At what strain along [010] under uniaxial stress is the transverse strain of Al5NiCu2Rh2 (C2/m) equal to 0.60 %, within 0.06 %? We answer with SevenNet-0 runs in SevenNet. Runs are possible only at -1.6, -0.8, +0.8 and +1.6 %.

We begin at -0.8 % and obtain 0.30 %. So far the result is too low, and a crystal that is stretched in one direction usually shrinks across it. This points to -1.6 %, which gives 0.62 %. This matches 0.60 % within the tolerance, which ends the search.